# Finding the biaxial strain in its plane at which PbI2 (single layer) reaches a target ionisation energy

Here the biaxial strain in its plane is varied until the ionisation energy of PbI2 (single layer) comes to 6.344 eV, allowing 0.005 eV either way. Each run is a PBEsol calculation in VASP 6.6.1. Of all the settings one might want, only -1, -0.5, 0, +0.5 and +1 % can actually be computed.

Starting at -1 %, the calculation gives 6.266 eV. The first run used a setting at one end of the range, and its value came out too low. That leaves only the settings on one side, so the next run uses -0.5 %. It gives 6.292 eV. The linear estimate from the last two runs is about +0.50 %. The nearest setting I can use is +0.5 %, and it gives 6.346 eV. That counts as a match for the target, and the search is finished after three runs.